This search covers 9 crystals of space group I4/mmm that contain oxygen. The aim is an effective electron mass of 0.33 mₑ, with a tolerance of 0.01 mₑ, and the effective electron mass is computed with r2SCAN in VASP for one candidate at a time. The table below lists the minimum direct gap of each candidate, taken from earlier calculations.

\begin{tabular}{lr}
\hline
candidate & minimum direct gap (eV) \\
\hline
RbAgO & 1.84 \\
Ba3Ga2O6 & 1.93 \\
Sr4As2O & 1.61 \\
KCuO & 1.72 \\
Ag4WO4 & 1.15 \\
Ca2SiO4 & 5.69 \\
Sc2TeO2 & 2.03 \\
NaCuO & 1.74 \\
Lu2MgO4 & 4.07 \\
\hline
\end{tabular}

Within crystals of space group I4/mmm that contain oxygen, earlier results link a larger minimum direct gap to a larger effective electron mass in most cases. This relation shapes the choice of candidates.

1. The search begins with RbAgO, with an effective electron mass of 0.57 mₑ.
2. Too high. We therefore moved to a smaller minimum direct gap and took Ag4WO4, with 1.15 eV. It yields 0.33 mₑ.

The result lies close enough to 0.33 mₑ, which makes this crystal the one we wanted. The search ended after two runs.